## Finding the share of Al replaced by Ga that gives AlBN2 (P3m1) a set density

At which share of Al replaced by Ga does AlBN2 (P3m1) reach a density of 3.248 g/cm³, within 0.090 g/cm³? PET-OMat-S calculations in UPET 0.3.1 answer this. Runs can be made at 0, 33.3, 66.7 and 100 % only.

At 66.7 %: 4.525 g/cm³. This is too high. To find the direction, a second run at 100 % gives 5.118 g/cm³. Wrong direction, so the next run goes to the other side, at 33.3 %: 3.908 g/cm³. Going on in the same direction, the run at 0 % gives 3.268 g/cm³. This is within the tolerance of the target, so the search ends.